## On the pressure required for a specified change in volume per atom in NaCl (rock salt)

The question considered here is which pressure brings the change in volume per atom of NaCl (rock salt) to −18.81 %, to within 0.60 %. It is answered by calculations in UPET 0.3.1 with PET-OMat-S. Runs were possible at 2, 4, 6 and 8 GPa only, and the discussion below is confined to these settings.

As a starting point, the calculation at 6 GPa gives −15.82 %. As the value exceeds the target and the direction of change is not yet known, a second run is carried out at 8 GPa. It gives −18.91 %.

The result agrees with the target of −18.81 % to within the tolerance, so no further runs are required. An interpolation between the runs places the exact value of −18.81 % at approximately 7.94 GPa.